**The change in volume per atom of point defects in crystals that contain nitrogen and the search for a target value**

Which of 9 point defects in crystals that contain nitrogen has a change in volume per atom of 10.244 %, within 0.200 %? The change in volume per atom is calculated with PET-OMAD-S in UPET 0.3.1, one candidate at a time.

The table lists the distance to the site's neighbours for each candidate, taken from earlier calculations.

```
candidate   crystal structure                      defect  mean distance to neighbours (Å)
TaNb4N5                 P-6m2                      25% Bi                           2.6787
Hf3Ti2N5                 Immm                       10% C                           2.1534
Ga2PN                    P3m1  Se-doped, cell of 36 atoms                           2.4113
W2MoN3                  P-62c  Sn-doped, cell of 36 atoms                           2.3702
AlGa4P2N3                 R3m   C-doped, cell of 30 atoms                           1.9970
TiRuMo2N2                Imm2                       10% W                           2.0832
ZrHf2TiN4                P2/m   W-doped, cell of 32 atoms                           2.2369
Sc4Ga2InN7               I4mm                     14.3% O                           2.3093
Sc5InN6                  C2/m  Si-doped, cell of 24 atoms                           2.4575
```

The choice rests on earlier results for point defects in crystals that contain nitrogen, in which a larger distance to the site's neighbours mostly comes with a larger change in volume per atom.

The first calculation, for Hf3Ti2N5 with 10% C, gives 0.698 %. That is too low, so a crystal with a larger distance to the site's neighbours comes next: TaNb4N5 with 25% Bi, with 2.6787 Å. It gives 10.336 %. This crystal meets the target within the tolerance, which ends the search.